Here the biaxial strain in the (001) plane is varied until the calculated volume per atom of CrWSi2Ge2 (Amm2) lies within 0.030 Å³ of 14.304 Å³. All runs use PBE in the unnamed plane-wave code. No runs can be made between the listed settings, which are 0, +1, +2 and +3 %.

The search begins at 0 %, where the calculation gives 13.862 Å³. The latest result is too low. The next setting is taken from the side indicated by the fact that stretching a crystal usually gives it more volume, so the search proceeds to +1 %, where the value is 14.080 Å³. A linear estimate based on the last two runs gives about +2.0 %, and the run at the nearest available setting, +2 %, results in 14.304 Å³. Since the result falls inside the tolerance, the search is complete after three runs.